Searching crystals of space group I-4m2 for a target minimum direct gap

Which of these 11 crystals of space group I-4m2 has a minimum direct gap of 1.295 eV, within 0.070 eV? The minimum direct gap is calculated for one candidate at a time with PBE in CP2K 2026.2. The geometries used here had been relaxed with PBEsol first.

The table below gives the mean atomic mass of each candidate, which is known beforehand.

```
candidate   mean atomic mass (u)
Al2In3P5                   55.33
YSc2InN4                   43.71
Al2BN3                     17.80
Sc2GeS4                    41.54
Zn5TeS4                    58.27
ZrTiSi2O8                  26.94
Sc5Al2InN8                 31.60
Al6GaSb7                   77.42
Mg4CdS5                    36.99
HfSi2SnO8                  40.11
Zn2CdTe3                  104.33
```

For crystals of space group I-4m2, the mean atomic mass and the minimum direct gap have mostly moved in opposite directions in earlier results. So we pick candidates with that in mind.

The search opens with Sc5Al2InN8, whose minimum direct gap is 2.418 eV. The result is too high. We move to Zn5TeS4, whose mean atomic mass is higher at 58.27 u, and get 1.221 eV. The linear estimate is a mean atomic mass of about 56.62 u. Al2In3P5, whose mean atomic mass is 55.33 u, comes nearest and gives 1.315 eV. This is the one. No further candidates are needed.